# Finding a crystal with a chosen formation energy among crystals that contain strontium

Which of these 13 crystals that contain strontium has a formation energy of −0.401 eV/atom, within 0.100 eV/atom? We calculate the formation energy with r2SCAN in VASP, one candidate at a time.

The table below lists the volume per atom of each candidate, taken from earlier calculations.

```
candidate	structure	volume per atom (Å³)
SrRuO3	I4/mcm	12.19
SrTiPb2O6	P4mm	14.16
Sr4AlGa3Ge4	P-6m2	25.01
SrMnAuAs2	I-4m2	22.06
Ba2SrSO6	Fm-3m	13.72
BaSrHfSnO6	P4/mmm	13.97
SrCaCd2	Heusler	30.40
Sr3SeO2	P-3m1	21.19
Sr2HgPt	R3m	36.50
Sr3As2O8	R-3m	14.01
SrHfSb2S2	P4mm	24.34
Sr3ZrHf2O9	P4/mmm	13.99
SrPd2Sb2	P4/nmm	23.47
```

The search is guided by a trend seen in earlier results for crystals that contain strontium, where a larger volume per atom mostly goes with a higher formation energy. Our first calculation is for SrHfSb2S2, with a result of −1.148 eV/atom. To bring the result up, we pick a crystal with a larger volume per atom, namely SrCaCd2 at 30.40 Å³. The calculation gives −0.351 eV/atom. This crystal meets the target of −0.401 eV/atom within the tolerance, so it is the one we were looking for. The search took two runs.